Our search covers 10 crystals that contain osmium. The target is a Debye temperature of 360 K with a tolerance of 5 K. Each step is one calculation with MACE-MPA-0 in MACE 0.3.16.

Before we begin, it helps to see what is known. Earlier calculations give the following mean nearest-neighbour distances for the candidates.

| candidate | structure | mean nearest-neighbour distance (Å) |
|---|---|---|
| MnCoNi5Os | Pmm2 | 2.5153 |
| ZrOs | CsCl type | 2.8488 |
| CaCu3Os4O12 | Im-3 | 2.0230 |
| Ca2OsH6 | Fm-3m | 1.9156 |
| Ba2AlOsS6 | Fm-3m | 2.5932 |
| Li2PtOsO6 | R-3 | 1.9432 |
| Ba2GaOsO6 | Fm-3m | 2.1866 |
| Ba2InOsO6 | Fm-3m | 2.2045 |
| Ru3OsGeSn3 | P1 | 2.5809 |
| MgOsO3 | R-3c | 1.9722 |

In earlier results for crystals that contain osmium, crystals with a larger mean nearest-neighbour distance mostly show a lower Debye temperature. The choice of candidate follows this trend.

1. Our first calculation is for Ca2OsH6. The Debye temperature is 439 K.
2. We are above the target, so the next crystal should have a larger mean nearest-neighbour distance. Ba2InOsO6 fits, with 2.2045 Å, and gives 396 K.
3. Following the straight line through the last two results leads to a mean nearest-neighbour distance near 2.4464 Å. The best match left is MnCoNi5Os, at 2.5153 Å. Its value is 457 K.
4. The result for MnCoNi5Os moved away from the target, against the rule of thumb. So the mean nearest-neighbour distance is not all that matters. The search goes on. We are above the target, so the next crystal should have a larger mean nearest-neighbour distance. ZrOs fits, with 2.8488 Å, and gives 357 K.

We are now within the tolerance, so this is the crystal the search was meant to find.